## Which share of In replaced by Ga gives InAs (zinc blende) the desired Young's modulus

Target: a Young's modulus of 81.3 GPa for InAs (zinc blende), within 2.0 GPa. Setting: share of In replaced by Ga. Method: PBEsol in VASP. Calculations are available only at 0, 25, 50, 75 and 100 %.

We start at 100 %. This gives 107.0 GPa.

The search began at an end of the available settings. That result exceeds the target. The next candidate is 75 %, on the only side left. It yields 91.1 GPa.

A straight line through the last two runs reaches the target at about 60 %. The nearest available setting is 50 %. It gives 81.3 GPa.

This value is close enough to 81.3 GPa. The search is complete after three runs.

A full list of the runs, in order, is given below.

```
share replaced (%)  Young's modulus (GPa)
100                                 107.0
75                                   91.1
50                                   81.3
```